To see where the density of V2TeI2O (P4mm) comes to 6.8 g/cm³ within 0.1 g/cm³, I varied the pressure and calculated each case with rev-vdW-DF2 in CP2K 2026.2. I can't choose the setting freely. The runs can be done at 0, 2, 4 and 8 GPa and at no other values.

The first calculation was at 0 GPa. It came out at 6.0 g/cm³.
The value so far was too low. Since pressure raises the density, I knew which side to go to, and the next run at 2 GPa gave 6.3 g/cm³.
Following a straight line through the last two results, I expected the target near 5.3 GPa. So I tried 4 GPa, the nearest setting, and got 6.5 g/cm³.
A linear estimate from the two latest runs gives about 7.0 GPa. The nearest available setting is 8 GPa, and there the result was 6.8 g/cm³.
Close enough to the target, so I stopped here.